For Y2Ti2O7 (Fd-3m) we set out to find the biaxial strain in the (111) plane at which its volume per atom reaches 11.731 Å³, within 0.020 Å³, by calculation with PBEsol in Quantum ESPRESSO. Only the settings -1.6, -0.8, 0, +0.8 and +1.6 % were available for runs, and no values between them have been computed.

At −1.6 %, the first calculation returned 11.276 Å³.

Since stretching a crystal usually gives it more volume, and the value found so far was too low, the search shifted to −0.8 %, where the result was 11.385 Å³.

Drawing a straight line through the two most recent results puts the target near +1.74 %. We therefore chose +1.6 %, which is as close as the settings allow, and found 11.723 Å³.

That is close enough to the target of 11.731 Å³, and no further runs were needed.